Share of Se replaced by Te and the mean nearest-neighbour distance of Cd2SeS (P3m1): locating a target value

We want the mean nearest-neighbour distance of Cd2SeS (P3m1) to be 2.6175 Å, within 0.0020 Å. The question is which share of Se replaced by Te gives this. Calculations with PBE in Quantum ESPRESSO 7.5 answer it. The runs can be done at 0, 33.3, 66.7 and 100 %. No other settings are possible.

We start at 0 %. The result is 2.6016 Å.

Step 2. The value from the first run is too low. That run used an end setting, so all remaining settings lie on one side of it. We take 66.7 % next. The result is 2.6330 Å.

A linear estimate from the last two runs gives about 34 %. The nearest available setting is 33.3 %. There we get 2.6173 Å.

This is within the tolerance, so the search ends.

Here are the runs from this exercise, listed in the order they were made.

```
share replaced (%)	mean nearest-neighbour distance (Å)
0	2.6016
66.7	2.6330
33.3	2.6173
```